Which pressure brings the density of NiPdPt2Si4 (Pm) to 9.92 g/cm³, give or take 0.02 g/cm³? The answer comes from PBEsol calculations in GPAW. Results are available for 0, 2, 4 and 8 GPa, and nowhere in between.

The search opens with a run at 8 GPa, which gives 10.20 g/cm³. So far the result is too high, and pressure raises the density. This points to 2 GPa as the next setting. It gives 9.91 g/cm³. Since this lies within the tolerance of the target, no further runs are needed. For exactly 9.92 g/cm³, interpolation between the runs gives a setting of about 2.21 GPa.